At which pressure does the volume per atom of FeSi (P2_13) reach 10.791 Å³, within 0.030 Å³? This is determined by calculations with PBE in VASP 6.6.1. The available settings are limited to 0, 4, 8, 12 and 16 GPa.

At 0 GPa, 10.999 Å³ is obtained.

Result so far: too high. It is known that pressure lowers the volume per atom. Accordingly, 4 GPa was run next and gave 10.808 Å³.

This is within the tolerance, and the search ends.